Search among crystals that contain gallium for a target band gap

To identify which of 10 crystals that contain gallium reaches a band gap of 2.57 eV, within 0.10 eV, the candidates are calculated in turn with PBE in GPAW 26.7.0. The geometries were taken from an earlier relaxation with PBEsol. Values of the mean atomic mass are known for all candidates and are summarised below.

```
candidate     structure  mean atomic mass (u)
Sc2Ga3In3O12         R3                 41.78
ScAl3Ga4O12          R3                 29.84
Ga3InC3           P-6m2                 51.43
AlGaInAs3            Cm                 72.72
GaInN2             Pmmn                 53.14
Ga4SbP3           P-43m                 61.70
Al2Ga4SbAs4P         C2                 65.44
GaAgAu2           F-43m                142.88
GaInN2             R-3m                 53.14
GaIn4As2P3           Cm                 77.18
```

Among crystals that contain gallium, a smaller band gap is mostly seen where the mean atomic mass is higher, according to earlier results. This guides the selection.

For GaInN2 (Pmmn), taken first, the band gap is found to be 0.46 eV.

As the value is too low, ScAl3Ga4O12 is calculated next, its mean atomic mass being lower at 29.84 u. The result is 4.10 eV.

From a linear estimate through the last two results, the target corresponds to a mean atomic mass of about 39.63 u. The closest remaining candidate is Sc2Ga3In3O12, with 41.78 u, which yields 2.58 eV.

This crystal is therefore the one sought, and the search is ended.